Our target is a volume per atom of 10.751 Å³ for AlBiO3 (R3c), within 0.020 Å³, and the setting to vary is the biaxial strain in the (0001) plane. Each run is a PBEsol calculation in GPAW. Any answer has to come from a short list, since runs are available at -3, -2, -1 and 0 % and nowhere in between.

We begin at 0 %, which yields 11.086 Å³.

At this point the value is too high. It is well established that stretching a crystal usually gives it more volume, so -2 % is the sensible next step. It gives 10.751 Å³. That is within the tolerance, so the search stops here.